The aim here is to find the biaxial strain in the (001) plane at which the minimum direct gap of LaSO (Cmce) reaches 2.210 eV, to within 0.006 eV. This was done with calculations using vdW-DF2 in SIESTA 5.4.2. The geometries come from an earlier relaxation with r2SCAN. The calculations were limited to the settings -2.25, -1.5, -0.75 and 0 %. Any answer therefore refers to one of these values rather than to a point in between.

At −2.25 %, the first calculation gives 2.228 eV. The first run used the setting at one end of the available range, and the value it gave was too high. This meant that only the settings on one side of it were left to try, so the next run used −0.75 %, which gave 2.187 eV. A straight line through the last two runs reaches the target at about −1.59 %. The nearest available setting is −1.5 %, which gives 2.210 eV. As this falls within the tolerance, no further runs were needed.